Looking for the pressure that puts the lattice parameter b of Co2CuPtO4 (P2/c) at 5.7221 Å to within 0.0060 Å, using MACE-MPA-0 calculations in MACE 0.3.16. The available settings are limited to 0, 2, 4 and 6 GPa, and the answer must be sought among these.

Run 1 at 6 GPa gives 5.6456 Å.

The value so far is too low. Since pressure usually shortens the lattice parameters, the next run uses 2 GPa, which gives 5.7262 Å.

This falls within the tolerance of the target, and the search ends after two runs.